Determination of the biaxial strain in the (001) plane at which PdTe (rock salt) attains a target volume per atom

For PdTe (rock salt), the biaxial strain in the (001) plane giving a volume per atom of 21.63 Å³, with a tolerance of 0.03 Å³, was searched for. The calculations were carried out at the r2SCAN level using VASP 6.6.1. Runs are available at 0, +0.5, +1 and +1.5 % only.

At +1 %, a value of 21.94 Å³ was obtained in the first run. A value that is too high has been obtained up to this point. Since stretching a crystal usually gives it more volume, the setting 0 % is selected next, and the result is 21.61 Å³. The target of 21.63 Å³ is thus met within the tolerance, and the search is ended after two runs.